This search looks for the thickness of a film with (100) faces at which the minimum direct gap of ScInO3 (C2/m) equals 2.07 eV within 0.01 eV. Each run is an LDA calculation in CP2K. For the structures, I used the result of a relaxation with PBEsol done before these runs. The workflow only runs at a fixed set of settings, so I can choose among 5.7, 11.5, 17.2 and 23 Å and no other values.

My first run is at 5.7 Å and gives 1.93 eV. Because the first run, at the end of the range, gave a value that was too low, I could only move in one direction. I chose 11.5 Å and obtained 2.07 eV. With that, the target is met and no further runs are needed.